# How to find the pressure that gives IrO2 (rutile) a wanted volume per atom

We want to find the pressure at which IrO2 (rutile) has a volume per atom of 10.41 Å³, allowing 0.01 Å³ either way. Each run is a calculation with PBEsol in GPAW. Runs are available at 0, 2, 4 and 8 GPa and at no other settings.

To begin, we try 0 GPa. The result is 10.48 Å³.
The result is too high, and pressure lowers the volume per atom. Following that, we choose 2 GPa for the next run and obtain 10.41 Å³.
This result is close enough to the target, so the search stops after two runs.